### Looking for a target band gap among crystals that contain phosphorus

So we have 9 crystals that contain phosphorus to pick from. Target band gap: 2.0 eV, tolerance 0.2 eV. Calculations are PBE0@PBE in GPAW 26.7.0, one crystal at a time. Structures first, then these numbers. The structures were relaxed with PBEsol. What we know going in is the mean atomic mass of every candidate:

| candidate | structure | mean atomic mass (u) |
|---|---|---|
| Rb4HgP2 | R-3m | 86.3 |
| Al5As3P2 | Cm | 42.2 |
| AlPO4 | P3_221 | 20.3 |
| GaAlP2 | F-43m | 39.7 |
| Al3As2P | Cc | 43.6 |
| AlGa2InP4 | I-42m | 50.6 |
| SnPI | Cm | 92.2 |
| GaBSbP | P3m1 | 58.3 |
| NbPO5 | P4/nmm | 29.1 |

Earlier results for crystals that contain phosphorus show a pattern. Those with a higher mean atomic mass mostly have a smaller band gap. We use that to pick the next candidate.

First candidate: SnPI. Result: 1.6 eV. The value is too low, so we move to a lower mean atomic mass. We take GaBSbP (58.3 u) and get 1.9 eV. That is within the tolerance of the target. So we have found it, after two runs.